# The band gap of HfTi3O8 (C222) as a function of pressure: locating a target value

Our question concerns HfTi3O8 (C222): which pressure yields a band gap of 2.281 eV within 0.007 eV? We proceed by running PBEsol calculations in Quantum ESPRESSO 7.5. Calculations are available only at 0, 4, 8, 12 and 16 GPa, so the answer has to be one of these settings.

At 12 GPa, the starting point, the result is 2.191 eV. The value is below the target. With only one point we cannot tell the direction, so we try 16 GPa as well, which gives 2.140 eV. A linear estimate based on the last two results gives about 4.9 GPa. The closest setting available is 4 GPa, and there the result is 2.265 eV. That was in the right direction but fell short, so the next run is at 0 GPa, further along, which gives 2.286 eV. We have thus reached 2.281 eV within the tolerance, and the search finishes here. If we interpolate between the runs, we find that precisely 2.281 eV corresponds to about 0.95 GPa.